Which of the 12 crystals of three elements has a mean nearest-neighbour distance of 2.5382 Å? A result within 0.0400 Å is accepted, and the mean nearest-neighbour distance is obtained for each candidate separately from PET-OMat-S calculations in UPET 0.3.1.

Below, each candidate is listed together with its known mean atomic mass.

```
candidate           mean atomic mass (u)
InNi4Ge3 (Im-3m)                      71
Na2ClF (P4/mmm)                       25
Li2CN2 (I4/mmm)                       11
Al5CoCu (Cm)                          37
Li2ZrTi (Imma)                        38
NbTl3Se4 (I-43m)                     128
Cs2SnBr6 (Fm-3m)                      96
Ga3P2N (I-4m2)                        48
TiAl4W (F222)                         57
CsPdCl3 (P6_3/mmc)                    69
Si3GeC2 (Pmm2)                        30
TiAlNi2 (Heusler)                     48
```

Earlier results for crystals of three elements show that those with a higher mean atomic mass mostly have a larger mean nearest-neighbour distance. This is used to guide the choice of the next candidate. For Cs2SnBr6, taken first, the mean nearest-neighbour distance comes out as 2.9527 Å. This is too high, so a crystal with a lower mean atomic mass is taken next: TiAl4W, whose mean atomic mass is 57 u. It gives 2.6878 Å. Drawing a straight line through the two most recent results places the target near a mean atomic mass of 35 u. The candidate closest to this is Al5CoCu (37 u), which yields 2.5464 Å. The search is concluded here, as this crystal gives the required value.